To find a crystal with a density of states near the Fermi level of 0.61 states/eV per atom, within 0.03 states/eV per atom, among 12 crystals of two elements, the candidates are calculated successively with PBE in Quantum ESPRESSO. The structures used here are those obtained from a previous relaxation with r2SCAN.

For each candidate, the mean atomic mass is already available and is listed below.

| candidate | structure | mean atomic mass (u) |
|---|---|---|
| Ba2N | R-3m | 96.22 |
| TaAs | wurtzite | 127.94 |
| TiW | P3m1 | 115.85 |
| V3Pt | Pm-3n | 86.98 |
| AlW | P3m1 | 105.41 |
| TaAl | P3m1 | 103.97 |
| TiW | CsCl type | 115.85 |
| AgPt3 | Cu3Au type | 173.28 |
| LaGe | Pnma | 105.77 |
| NbN | zinc blende | 53.46 |
| TaNb | P4/nmm | 136.93 |
| Pd4Se | P-42_1c | 100.93 |

For crystals of two elements, earlier results suggest that a higher mean atomic mass usually accompanies a higher density of states near the Fermi level, and the candidates are chosen with this in mind.

1. The search begins with TaAl, whose density of states near the Fermi level is calculated to be 0.73 states/eV per atom.
2. The result lies above the target. A candidate with a lower mean atomic mass is therefore selected, namely Ba2N, at 96.22 u, and its calculation yields 0.62 states/eV per atom.

This crystal thus satisfies the criterion, and the search ends here.